Using the biaxial strain in the (010) plane to bring the maximum atomic spin moment of FeCoB2 (P2_1/m) to a wanted value

Using VASP 6.6.1 and PBEsol, we search for the biaxial strain in the (010) plane at which FeCoB2 (P2_1/m) reaches a maximum atomic spin moment of 0.812 μB within 0.010 μB. Calculations are available only at the following settings: -1.2, 0, +1.2 and +2.4 %.

We begin at +1.2 % and obtain 0.904 μB.

This is too high. With one point we cannot tell which way to go, so a second run is made at 0 %. It gives 0.818 μB.

So 0 % is the answer, giving 0.818 μB.